## Tuning the band gap of TeO3 (R-3c) by biaxial strain in the (10-10) plane

Target: a band gap of 1.701 eV for TeO3 (R-3c), within 0.020 eV. Setting: biaxial strain in the (10-10) plane. Method: TPSS in VASP. We used structures relaxed with r2SCAN. Calculations are available only at -1.6, -0.8, 0, +0.8 and +1.6 %.

The first run, at 0 %, gives 1.615 eV.

This is too low. One run does not show which way to go. A second run at -1.6 % gives 1.794 eV.

The last two runs suggest, by a straight line, about -0.77 %. The closest setting we can use is -0.8 %. It yields 1.707 eV.

This value is close enough to 1.701 eV. The search is complete after three runs.